Li2TaNbO6 (R3): finding the biaxial strain in the (0001) plane that gives the wanted mean nearest-neighbour distance

Question: at which biaxial strain in the (0001) plane does the mean nearest-neighbour distance of Li2TaNbO6 (R3) reach 1.957 Å, within 0.002 Å? Calculations with PET-OMAD-S in UPET are used to find out. Runs can be done only at 0, +1.2, +2.4 and +3.6 %.

Starting at 0 %, the calculation gives 1.930 Å. Current value too low. As stretching a crystal usually moves its atoms apart, +2.4 % is the setting to try now. It gives 1.951 Å. On a linear estimate the target lies at about +3.1 %. The closest setting that can be run is +3.6 %: 1.962 Å. Neighbouring settings +2.4 % and +3.6 % bracket 1.957 Å, and neither result is within the tolerance. So no setting is found. +3.6 % comes closest with 1.962 Å. Interpolating linearly gives about +3.1 % for the target.